Goal: find which of 11 crystals of two elements has a density of 7.6 g/cm³, within 0.2 g/cm³. We calculate the density one candidate at a time with LDA in the unnamed plane-wave code. The table below gives the mean atomic mass, known in advance, for each candidate.

```
candidate           mean atomic mass (u)
InSb3 (Fm-3m)                     120.03
In3Sb (Cu3Au type)                116.55
Ga2O3 (Cmcm)                       37.49
InSb (zinc blende)                118.29
SiO2 (P6_322)                      20.03
GaSe (P6_3/mmc)                    74.35
AlCo (CsCl type)                   42.96
Pb2O (Pn-3m)                      143.47
KI (rock salt)                     83.00
MgSe (rock salt)                   51.64
BN (P4_2/mnm)                      12.41
```

The choice follows a trend from earlier results: in crystals of two elements, the mean atomic mass and density mostly rise together, so a higher mean atomic mass points to a higher density. We begin the search at GaSe, which yields 5.3 g/cm³. Too low. We pick InSb3 with a higher mean atomic mass of 120.03 u and obtain 7.9 g/cm³. Linear estimate: a mean atomic mass of about 114.76 u. Nearest remaining candidate: In3Sb (116.55 u). Result: 7.6 g/cm³. This is the crystal we want, and the search ends.